## Screening crystals that contain ruthenium by density of states near the Fermi level

The task is to find, among 10 crystals that contain ruthenium, a crystal with a density of states near the Fermi level of 0.42 states/eV per atom, to within 0.03 states/eV per atom. Each candidate is calculated separately with PBE in SIESTA. These results rest on structures relaxed with PBEsol, which is another method than the one used here.

The mean atomic mass is already known for every candidate. It is listed below.

```
candidate   structure  mean atomic mass (u)
Ga2RhRu       Heusler                 85.86
CoRuBi2O6      P4/mmm                 67.40
Ni3RuGe4           Pm                 70.96
Al2RuBiO6          R3                 46.00
IrRuSi4          R-3m                 67.61
CuRuMo2          P4mm                 89.13
IrRu             Cmmm                146.64
CoPtRuSi6        P3m1                 58.18
YRu3Si2        P6/mmm                 74.71
Ni3RuSi3Ge         Pm                 54.25
```

Earlier results for crystals that contain ruthenium show that those with a higher mean atomic mass mostly have a higher density of states near the Fermi level. We use this to guide the choice.

We begin with YRu3Si2. Its density of states near the Fermi level comes out as 0.92 states/eV per atom. That is too high, so next we pick a crystal with a lower mean atomic mass: Ni3RuSi3Ge, at 54.25 u. It gives 0.24 states/eV per atom. Following the straight line through the last two results leads to a mean atomic mass near 59.67 u. The best match left is CoPtRuSi6, at 58.18 u. Its value is 0.37 states/eV per atom. The value is below the target. We therefore choose IrRuSi4, which has a higher mean atomic mass of 67.61 u, and obtain 0.40 states/eV per atom. The result lies within the tolerance, so we have found the crystal we wanted after four runs.